At which strain along the line at right angles to a shortest lattice vector under uniaxial stress does the minimum direct gap of WMoSe4 (single layer) reach 1.61 eV, to within 0.01 eV? Calculations with GFN1-xTB in tblite answer this. Calculations are limited to -0.75, 0, +0.75 and +1.5 %.

The search begins at +1.5 %, which gives 1.56 eV. The first run used the setting at one end of the range, and its value was too low. Only settings on one side remain, so 0 % is next. It gives 1.64 eV. A straight line through the two latest points meets the target at roughly +0.56 %. Next is +0.75 %, the nearest available, giving 1.60 eV. This is close enough, and the search ends.

Summary of every run, earliest first.

| strain (%) | minimum direct gap (eV) |
|---|---|
| 1.5 | 1.56 |
| 0 | 1.64 |
| 0.75 | 1.60 |